Setting the mean nearest-neighbour distance of TiTaMo6 (P4/mmm) by adjusting the pressure

Using PBE in VASP, we look for the pressure that brings the mean nearest-neighbour distance of TiTaMo6 (P4/mmm) to 2.749 Å, within 0.001 Å. The set of possible runs is fixed: 0, 1.5, 3 and 6 GPa.

The first run, at 3 GPa, gives 2.737 Å. So far the result is too low, and we know that pressure usually brings the atoms closer together. That points to 0 GPa as the next setting. It gives 2.749 Å. That is within the tolerance, and the search is complete.